# Solution: picking one of the crystals that contain zirconium with a set transverse speed of sound

Question: which of the 11 crystals that contain zirconium reaches a transverse speed of sound of 4.16 km/s, within 0.07 km/s? It is answered by calculating one candidate at a time with HSE06 in VASP 6.6.1. Given data: the mean nearest-neighbour distance of every candidate, taken from earlier calculations.

| candidate | structure | mean nearest-neighbour distance (Å) |
|---|---|---|
| BaZrO3 | cubic perovskite | 2.270 |
| ZrSiGeSnO8 | I-4m2 | 1.755 |
| Zr2SiGeO8 | I-4m2 | 1.755 |
| ZrSiO4 | I4_1/amd | 1.708 |
| ZrSiSe4 | I4_1/amd | 2.348 |
| ZrSiS4 | I4_1/amd | 2.200 |
| Ba2ZrTiO6 | P4mm | 2.135 |
| ZrIrSb | half-Heusler | 2.729 |
| MgZrAlIr | F-43m | 2.773 |
| Ba2ZrTiO6 | Fm-3m | 2.174 |
| ZrHfSiGeO8 | I-4m2 | 1.753 |

Earlier results for crystals that contain zirconium show that those with a larger mean nearest-neighbour distance mostly have a lower transverse speed of sound. This guides the choice of the next candidate.

For BaZrO3, the first candidate, the calculation gives 4.05 km/s.

To bring the value up, ZrSiS4 is taken next, since its mean nearest-neighbour distance is smaller (2.200 Å). The result is 3.68 km/s.

Contrary to expectation, the value for ZrSiS4 lies further from the target. Clearly more than mean nearest-neighbour distance matters, so the search goes on. To bring the value up, ZrSiGeSnO8 is taken next, since its mean nearest-neighbour distance is smaller (1.755 Å). The result is 4.14 km/s.

That matches the target of 4.16 km/s, and the search stops after three runs.